I ask which of 13 crystals of space group Pm has a band gap of 4.303 eV, within 0.200 eV, and calculate the band gap one candidate at a time with PBEsol in Quantum ESPRESSO 7.5. The mean atomic mass is already known for every candidate and is listed below.

```
candidate       mean atomic mass (u)
Co2Pt2Si3Ge                     83.1
HfV2WSi4                        72.1
HfCoIr2Si4                      91.8
NiCu5Sn2                        76.7
Zr3HfO8                         48.3
AlIn7AsP7                       70.2
Al3Ga2In3As6P2                  67.3
Al7BN8                          19.5
W2Mo2Si5Ge3                     76.5
Pd3Pt5Si8                       95.0
BaPbIClF2                       90.8
K2La2Si3CO12                    32.2
Al6Sb2AsP3                      47.8
```

In earlier results for crystals of space group Pm, candidates with a higher mean atomic mass mostly showed a smaller band gap. I choose the next candidate accordingly.

1. A first calculation for W2Mo2Si5Ge3 yields 0.000 eV.
2. Too low. A crystal with a lower mean atomic mass comes next, namely Al7BN8 at 19.5 u, which gives 4.235 eV.

This crystal is the one sought, as its value is close enough to 4.303 eV to meet the tolerance.